Choice of a crystal with a prescribed change in volume per atom from point defects in crystals that contain arsenic

I searched 10 point defects in crystals that contain arsenic for a change in volume per atom of -3.48 % within 0.20 %. The change in volume per atom of each candidate was computed individually with GFN1-xTB in tblite. For each candidate, the distance to the site's neighbours was already available from earlier calculations. These values are as follows.

| candidate | crystal structure | defect | mean distance to neighbours (Å) |
|---|---|---|---|
| Al3AsP2 | Imm2 | Zn-doped, cell of 30 atoms | 2.553 |
| Al4Ga2As5P | P3m1 | 25% Hg | 2.666 |
| AlGa2As2P | Imm2 | Se-doped, cell of 30 atoms | 2.565 |
| Ga4InAs5 | I-4 | 25% Be | 2.280 |
| In3AsP2 | P3m1 | 8.33% Zn | 2.525 |
| Al3Ga3SbAs5 | P3m1 | P-doped, cell of 36 atoms | 2.422 |
| Ga3InAs4 | R3m | Sn-doped, cell of 48 atoms | 2.612 |
| Al2GaAs3 | P3m1 | Sb-doped, cell of 24 atoms | 2.620 |
| Al2In5AsP6 | Imm2 | Hg-doped, cell of 28 atoms | 2.642 |
| Ga4As3P | R3m | Si-doped, −0.5% biaxial strain in the (0001) plane, cell of 32 atoms | 2.346 |

In earlier results for point defects in crystals that contain arsenic, those with a larger distance to the site's neighbours mostly had a larger change in volume per atom. I relied on this when choosing the next candidate.

A first calculation for Sn-doped Ga3InAs4 gave 1.36 %.

With the result too high, a smaller distance to the site's neighbours was called for, and Si-doped Ga4As3P (2.346 Å) came next, giving 0.52 %.

As the result was above the target, the next candidate needed a smaller distance to the site's neighbours. Ga4InAs5 with 25% Be, with 2.280 Å, gave -7.43 %.

I found no crystal that meets the target of -3.48 %. Judging by the values obtained and by the rule used to choose candidates, the sought crystal would have a distance to the site's neighbours from 2.280 Å to 2.346 Å. None of the candidates not yet computed lies in this interval. Of those computed, Ga4InAs5 with 25% Be came closest, with -7.43 %.